Search over thickness of a film with (11-20) faces for a chosen minimum direct gap of MgZnCd2S4 (P3m1)

We want the thickness of a film with (11-20) faces at which MgZnCd2S4 (P3m1) has a minimum direct gap of 3.302 eV, to within 0.040 eV. To find it we run HSE06@PBE in GPAW at several settings. The crystal structures were relaxed beforehand with PBEsol, not with the method used for these values. Runs are possible only at 4, 6, 8 and 10 Å.

Our first setting is 10 Å. It gives 3.122 eV. With the first run at an end of the range and its value too low, there is just one side left to search. Next in line is 8 Å, giving 3.276 eV. That is within the tolerance, so the search ends here.